This part of the work searches over pressure for InN (wurtzite) until its elastic constant C11 matches 216 GPa to within 1 GPa, using PBEsol calculations in Quantum ESPRESSO. We can carry out the calculations at 0, 1.5, 3 and 6 GPa, and at no other settings.

The first run, at 6 GPa, gives 239 GPa.
A value that is too high from the very end of the range narrows things down to one side. Our next run therefore used 3 GPa, and it returned 227 GPa.
Drawing a straight line through the last two results puts the target near 0.2 GPa. We ran the closest available setting, 0 GPa, and got 216 GPa.
That result falls inside the tolerance, which completes the search.